The minimum direct gap of 12 crystals that contain germanium is calculated one candidate at a time, with GLLB-SC in GPAW 26.7.0, until one reaches 1.17 eV within 0.10 eV. Before these calculations, each structure was relaxed with rev-vdW-DF2. Known mean atomic mass of the candidates:

```
candidate    structure  mean atomic mass (u)
Ge2Sb4Te7Se         Cm                 114.6
GeF2            rutile                  36.9
Sc2Ge2Se5        P-3m1                  70.0
GeTe              Cmcm                 100.1
Ge2Sb2S5         P-3m1                  61.0
GeSnO2          Cmc2_1                  55.8
Ge4Se3S           P2_1                  69.9
GeSnBi4S8         C2/m                  91.7
GePb7O8             Cm                 103.2
GeBiSb3Te7        P3m1                 128.3
GeBi3SbS7         P3m1                  87.1
Ge3SnSe3S           Pm                  75.7
```

Among crystals that contain germanium, those with a higher mean atomic mass have mostly had a smaller minimum direct gap in earlier results, and the search uses this.

The search starts with Ge4Se3S, which gives 1.62 eV.

This is too high, so the next candidate has a higher mean atomic mass: Ge3SnSe3S, with 75.7 u. It gives 1.40 eV.

Following a linear estimate, the target should lie at a mean atomic mass of about 81.8 u. No remaining crystal is closer to this than GeBi3SbS7, at 87.1 u. Its result is 1.17 eV.

This meets the target within the tolerance, so the search ends here with this crystal.